The search covers 12 crystals of space group P3m1. The target is a Fermi velocity of 1.3 ×10⁵ m/s with a tolerance of 0.2 ×10⁵ m/s, and each candidate is calculated singly with PBE in FLEUR. The geometries used here come from an earlier relaxation with PBEsol. The mean atomic mass of each candidate needs no new calculation. It is given in the table below.

```
candidate,mean atomic mass (u)
FeNiPt,103
GaAgTeSe,96
Mn2PBr,55
TiWN,82
NiRh2Ru,91
NiAgPdSn,98
TiWC,81
GaCuO2,41
RuMoSiC,59
TaWN2,98
TaMoCN,76
InCuAuSn,124
```

For crystals of space group P3m1, those with a higher mean atomic mass have mostly shown a higher Fermi velocity in earlier results. The choice of the next candidate follows this pattern.

The search starts with TiWN, which gives 5.4 ×10⁵ m/s. Since the result is too high, a candidate with a lower mean atomic mass is chosen. Mn2PBr has a mean atomic mass of 55 u and gives 2.2 ×10⁵ m/s. A straight line through the last two results puts the target at a mean atomic mass of about 47 u. Of the remaining candidates, GaCuO2 comes nearest, with 41 u. It gives 1.3 ×10⁵ m/s. This is the crystal that was looked for. No further candidate needs to be examined.